Choice of biaxial strain in the (0001) plane for a target mean nearest-neighbour distance of TiMoN2 (P-6m2)

The mean nearest-neighbour distance of TiMoN2 (P-6m2) should reach 2.1352 Å, within 0.0010 Å. The biaxial strain in the (0001) plane needed for this is found by LDA calculations in CP2K 2026.2. The available settings are limited to -0.8, 0, +0.8 and +1.6 %.

We start at 0 % and obtain 2.1278 Å. Because stretching a crystal usually moves its atoms apart, a value that is too low points to the next setting, +0.8 %. It gives 2.1352 Å. The result meets the target of 2.1352 Å within tolerance, so the search stops here, after two runs.